Matching a target band gap within a set of crystals of four elements

The question is which of 9 crystals of four elements reaches a band gap of 3.6 eV within 0.1 eV. Calculations with r2SCAN in GPAW 26.7.0 address one candidate at a time. All crystal structures come from a prior relaxation with PBE.

The table lists the mean atomic mass of each candidate, known beforehand.

```
candidate   structure  mean atomic mass (u)
Al7Pt3WMo        P312                 87.83
Tl2SnAs2S6        P-3                 79.06
Nb2AsPO10       P-4m2                 32.26
Ga4SbAsP2       P-42m                 67.19
W2MoSi5Ge          Cm                 75.19
YRu3SiSn        P-6m2                 89.82
LiHf2BiO6      P4/mmm                 66.89
AlGaInP3           Cc                 50.74
AlGaAsN          Pmm2                 46.41
```

For crystals of four elements, earlier results indicate that band gaps mostly fall as mean atomic masses rise. Candidates are chosen accordingly.

The search begins with Tl2SnAs2S6, which gives 1.2 eV. The value is too low. AlGaAsN, with a lower mean atomic mass of 46.41 u, comes next and gives 0.0 eV. For AlGaAsN the result moved the wrong way. This shows that mean atomic mass alone does not determine the outcome. The search continues. Since the result is too low, the next candidate should have a lower mean atomic mass. We choose Nb2AsPO10, with 32.26 u, and obtain 3.6 eV. With a target of 3.6 eV, this crystal meets the criterion, and no further crystals are needed.